**Search over the biaxial strain in the (100) plane for a target band gap of YB3O6 (Ibam)**

For YB3O6 (Ibam), the biaxial strain in the (100) plane was varied to bring the band gap to 4.88 eV, within 0.01 eV. Each run was an LDA calculation in CP2K 2026.2. The crystal structures used here had been relaxed beforehand with r2SCAN. Calculations could be done only for the settings -2.4, -1.2, 0, +1.2 and +2.4 %, and no values between or beyond these were available.

The first setting tried was 0 %, and the result was 4.76 eV.

The value was below the target. Since one run could not show the direction, a second run was made at +1.2 %, which gave 4.71 eV.

A linear estimate based on the last two runs gave about -2.9 %. The run at the nearest available setting, -2.4 %, gave 4.88 eV.

This was within the tolerance of the target, so the search ended.

The runs were recorded in the table below in the same order as they were made.

| strain (%) | band gap (eV) |
|---|---|
| 0 | 4.76 |
| 1.2 | 4.71 |
| -2.4 | 4.88 |